Finding the thickness of a hydrogen-capped film with (11-20) faces that gives Si3Sn (P3m1) the minimum direct gap we want

We run VASP with PBE on Si3Sn (P3m1) and change the thickness of a hydrogen-capped film with (11-20) faces until the minimum direct gap lands on 1.501 eV, within 0.060 eV. We can only run calculations at 6.1, 8.1, 10.1 and 12.2 Å, so those are the settings we have to work with.

Our first try is at 8.1 Å, and it comes out at 1.888 eV. We need a lower value but can't tell the direction from one run, so we check 6.1 Å. It gives 2.390 eV.

That moves the value the wrong way, so we try 10.1 Å on the opposite side and get 1.542 eV. We now hit 1.501 eV within the tolerance, which finishes the search after three runs.